In this exercise, the pressure is varied until the volume per atom of ZrInCu2 (Heusler) equals 15.675 Å³ within 0.050 Å³. The values are calculated with PET-OMAD-S using UPET. Only the settings 0, 2, 4, 6 and 8 GPa may be used for runs. Intermediate values are not accessible.

At 0 GPa, the initial run gives 15.948 Å³. Because pressure lowers the volume per atom, a result that is too high tells us on which side of the current setting to look. The next run uses 2 GPa and yields 15.692 Å³. This agrees with the target within the tolerance, and the search concludes.